## Locating a target entropy at 298 K among crystals of space group I-4m2

The question is which of 12 crystals of space group I-4m2 has an entropy at 298 K of 42 J/(K·mol of atoms), within 1 J/(K·mol of atoms). The entropy at 298 K is calculated for one candidate at a time with PET-OMAD-S in UPET.

Known in advance, the mean atomic mass of the candidates is shown below.

| candidate | mean atomic mass (u) |
|---|---|
| MgCd2Te2S | 89 |
| LuScP2O8 | 34 |
| AlIn2AsP2 | 66 |
| Al2InSbAs2 | 73 |
| Mg2ZnTe3 | 83 |
| In3As2P | 88 |
| AlGa2SbAs2 | 73 |
| Zn2CdS3 | 57 |
| Ga3As2N | 62 |
| B3PN2 | 15 |
| GaIn2Sb3 | 111 |
| Ga3SbP2 | 65 |

Among crystals of space group I-4m2, a higher mean atomic mass has mostly gone with a higher entropy at 298 K in earlier results. The choice of candidates follows this trend.

Starting with AlGa2SbAs2, the calculation gives 34 J/(K·mol of atoms).

Too low. Next comes MgCd2Te2S, whose mean atomic mass is higher, at 89 u, and its result is 42 J/(K·mol of atoms).

That value lies close enough to 42 J/(K·mol of atoms), and this crystal ends the search after two runs.